Biaxial strain in the (010) plane required for a target volume per atom of CoNiSiGe (Pmm2)

At which biaxial strain in the (010) plane does the volume per atom of CoNiSiGe (Pmm2) reach 11.694 Å³, within 0.020 Å³? Calculations with PBEsol in Quantum ESPRESSO 7.5 answer this. The accessible settings are limited to -2.4, -1.2, 0, +1.2 and +2.4 %.

A first run at +1.2 % yields 11.895 Å³. So far the value is too high, and stretching a crystal usually gives it more volume. This points to −1.2 %, which gives 11.700 Å³. The result is within the tolerance, so the search stops here, after two runs.